**Screening crystals that contain arsenic for a wanted Young's modulus**

Which of these 12 crystals that contain arsenic has a Young's modulus of 107 GPa, to within 3 GPa? We work through them one at a time with SevenNet-0 in SevenNet. From earlier calculations we already know the formation energy of every candidate. Here they are:

```
candidate,formation energy (eV/atom)
AlGa5As6 (Cm),-0.375
Rb2NbAsP (Immm),-0.217
GaB4AsP4 (R3m),-0.221
GaIn2As2P (P3m1),-0.260
In4Sb2AsP (Pc),-0.141
In6AsP5 (R3),-0.214
Al4SbAs2P (P3m1),-0.420
MnCoAs4 (P2/m),-0.327
In3TlAs4 (P3m1),-0.150
Ga2AsP (R3m),-0.380
MoAsP (Cm),-0.445
Ga5InAs6 (R3),-0.319
```

For crystals that contain arsenic, earlier results show a Young's modulus that is mostly lower where the formation energy is higher. We let this guide which candidate to try.

We begin with MnCoAs4 and obtain 102 GPa.

To bring the value up we choose a lower formation energy: Ga2AsP has −0.380 eV/atom and gives 75 GPa.

The value for Ga2AsP moved the wrong way, which shows that the formation energy is not the whole story. We keep going. Since we fell short, we look for a lower formation energy. MoAsP, at −0.445 eV/atom, gives 108 GPa.

The result lies within the tolerance, so this crystal is the one we wanted.